Search for a specified lattice parameter a in crystals of space group P4/nmm that contain chlorine

Which of 9 crystals of space group P4/nmm that contain chlorine has a lattice parameter a of 3.7115 Å, within 0.0500 Å? We answer this by calculating the lattice parameter a of one candidate after another with PBE in Quantum ESPRESSO.

The mean atomic mass, known beforehand for all candidates, is given in the table below.

| candidate | mean atomic mass (u) |
|---|---|
| BaClF | 63.93 |
| SnBrCl | 78.02 |
| CaHCl | 25.51 |
| BaBrCl | 84.23 |
| CaClF | 31.51 |
| SrClF | 47.36 |
| TiBrCl | 54.41 |
| FeBrCl | 57.07 |
| PbBrCl | 107.52 |

Among crystals of space group P4/nmm that contain chlorine, a higher mean atomic mass mostly goes with a larger lattice parameter a, according to earlier results. The search uses this trend. As the first candidate, SnBrCl has a lattice parameter a of 5.0577 Å. Since the result exceeds the target, the next candidate has a lower mean atomic mass. This is CaHCl (25.51 u), which gives 3.7392 Å. This crystal is therefore the one sought, found after two runs.